Target: a mean nearest-neighbour distance of 1.6420 Å for TiSi2O6 (C2), within 0.0006 Å. Variable: pressure. Method: PBE in Quantum ESPRESSO. Runs can be made only at 0, 2.5, 5, 7.5 and 10 GPa. Settings in between cannot be run.

At 2.5 GPa, the first run gives 1.6494 Å. Because pressure usually brings the atoms closer together and the current value is too high, the next setting to try is 7.5 GPa. This yields 1.6432 Å. The step was in the right direction. It was too small. At 10 GPa the value is 1.6403 Å. No setting reaches 1.6420 Å within the tolerance. The two neighbouring settings 7.5 GPa and 10 GPa give results on either side of it. Of these, 7.5 GPa is closer, with 1.6432 Å. Drawing a straight line between the results gives roughly 8.5 GPa.